A crystal with the wanted formation energy among crystals of three elements

To find which of 8 crystals of three elements reaches a formation energy of -0.689 eV/atom (within 0.040 eV/atom), I calculated candidates one after the other using PBE+D2 in Quantum ESPRESSO. For guidance I had the mean atomic mass of all candidates already, as in this table.

| candidate | structure | mean atomic mass (u) |
|---|---|---|
| Sc2Ge2Te5 | P-3m1 | 97.02 |
| Al3As2P | P3m1 | 43.63 |
| Li7AgO4 | P-43m | 18.37 |
| YAl3N4 | Pmmm | 28.23 |
| Sc2Ge2S5 | P-3m1 | 43.94 |
| SrTiN2 | P4/nmm | 40.88 |
| YInN2 | P4/mmm | 57.94 |
| Sc2Ge2Se5 | P-3m1 | 70.00 |

To choose, I relied on what earlier results show for crystals of three elements: where the mean atomic mass is higher, the formation energy is mostly higher too.

1. SrTiN2 came first and gave -1.575 eV/atom.
2. Too low, so I picked Sc2Ge2Te5, whose mean atomic mass of 97.02 u is higher. Its result was -0.661 eV/atom.

That puts it within the tolerance, so I stopped the search with this crystal.